A crystal with a mean nearest-neighbour distance of 2.514 Å (tolerance 0.020 Å) is sought among 10 crystals that contain tantalum. Each candidate is calculated in turn, using PBE in VASP.

Candidates and their mean atomic masses, known in advance:

\begin{tabular}{lrr}
\hline
candidate & structure & mean atomic mass (u) \\
\hline
TiTa5C6 & Cmmm & 85.4 \\
Ta3AsP2 & Imm2 & 113.3 \\
TaNb4CN4 & P-6m2 & 62.1 \\
Ta2V3Si & P6\_3/mmc & 90.5 \\
Ba2TaAlSe6 & P4/mmm & 95.6 \\
HfTaW4 & F-43m & 182.5 \\
BaTa2Nb2O11 & R-3m & 53.8 \\
TaAlAgRu & F-43m & 104.2 \\
Ta6GaSn & P-6m2 & 159.3 \\
ZrTaGe2 & R-3m & 104.4 \\
\hline
\end{tabular}

In earlier results for crystals that contain tantalum, the mean nearest-neighbour distance is mostly larger where the mean atomic mass is higher. This was taken as a guide for the search among crystals that contain tantalum.

The first candidate is TaAlAgRu. Its mean nearest-neighbour distance comes out as 2.749 Å. Above target, hence a candidate with a lower mean atomic mass: TiTa5C6 (mean atomic mass 85.4 u) gives 2.209 Å. A straight line through the last two results puts the target at a mean atomic mass of about 96.0 u. Of those left, Ba2TaAlSe6 comes nearest (95.6 u) and gives 2.737 Å. By the linear estimate, the mean atomic mass should be about 91.3 u. Nearest among the remaining crystals: Ta2V3Si, 90.5 u, giving 2.597 Å. Closest result so far: 2.597 Å, for Ta2V3Si. By the guiding rule and the computed values, the wanted mean atomic mass should fall between 85.4 u and 90.5 u. No untried candidate is found there, so the search toward 2.514 Å is closed after four runs.